Locating a desired elastic constant C11 among crystals of three elements

Using PET-MAD-S 1.6 in UPET, the elastic constant C11 was computed candidate by candidate to find, among 15 crystals of three elements, one at 345 GPa within 10 GPa. For each candidate, the mean nearest-neighbour distance had been obtained in earlier calculations. These values are shown below.

| candidate | structure | mean nearest-neighbour distance (Å) |
|---|---|---|
| KTaSe3 | cubic perovskite | 2.75 |
| Zr2RuN | P6_3/mmc | 2.42 |
| BaRh2Sb2 | I4/mmm | 2.80 |
| MgPb2F6 | P-3m1 | 2.27 |
| Cu9Au2Pt | P-3m1 | 2.61 |
| TaNb6N7 | R-3m | 2.19 |
| Cs3RbF4 | Im-3m | 3.11 |
| Ca2PCl | P3m1 | 2.80 |
| GaInS2 | P4/mmm | 2.72 |
| TiAl2Rh | P-6m2 | 2.62 |
| ScGaO3 | R3 | 1.98 |
| AlWC2 | P3m1 | 1.98 |
| Si3Ge9Sn4 | P3m1 | 2.50 |
| MgHgSe2 | P-6m2 | 2.62 |
| Zr3PtS8 | R-3m | 2.49 |

Earlier results for crystals of three elements showed that those with a larger mean nearest-neighbour distance mostly had a lower elastic constant C11. This trend guided the choice of candidates.

1. The first candidate was TiAl2Rh, with a calculated elastic constant C11 of 166 GPa.
2. This result was too low, so a crystal with a smaller mean nearest-neighbour distance was taken next: TaNb6N7, with 2.19 Å, gave 348 GPa.

This crystal was accordingly the one sought, and no further candidates were examined after two runs.